### A search of crystals of space group C2/m that contain molybdenum for a given density of states near the Fermi level

The search covers 9 crystals of space group C2/m that contain molybdenum for a density of states near the Fermi level of 0.59 states/eV per atom ± 0.04 states/eV per atom. Each candidate is calculated separately with PBE in VASP.

The volume per atom of each candidate is known from earlier calculations and is listed below.

```
candidate  volume per atom (Å³)
W3Mo2                      16.0
Nb3Mo4                     16.7
W2Mo5                      15.9
Hf2V2WMo                   17.2
Zr2V2WMo                   17.5
FeMoB8                      8.0
Nb2Mo3                     16.6
NbMo2Si6                   14.0
Ti2V2WMo                   16.0
```

The choice is guided by earlier results for crystals of space group C2/m that contain molybdenum: where the volume per atom is larger, the density of states near the Fermi level is mostly higher as well.

The first candidate is Hf2V2WMo, with a density of states near the Fermi level of 1.16 states/eV per atom. To bring the value down, NbMo2Si6 (volume per atom 14.0 Å³, so smaller) is tried: 0.27 states/eV per atom. A straight-line estimate gives a volume per atom of about 15.2 Å³. Of the remaining candidates, W2Mo5 at 15.9 Å³ is nearest. Result: 0.58 states/eV per atom. This is close enough to 0.59 states/eV per atom. The crystal sought has been found after three runs.